The aim here is to find the pressure that gives AlRu (CsCl type) a mean nearest-neighbour distance of 2.5738 Å within 0.0020 Å. All calculations were done with r2SCAN in the unnamed code. Only 0, 2.5, 5 and 10 GPa can be used as settings.

A first run at 0 GPa results in 2.5821 Å. At this point the result was too high. It is known that pressure usually brings the atoms closer together, so the next run used 2.5 GPa and gave 2.5726 Å.

That is close enough to the target of 2.5738 Å, and no further runs were needed. Interpolated between the calculated points, the setting for exactly 2.5738 Å is roughly 2.18 GPa.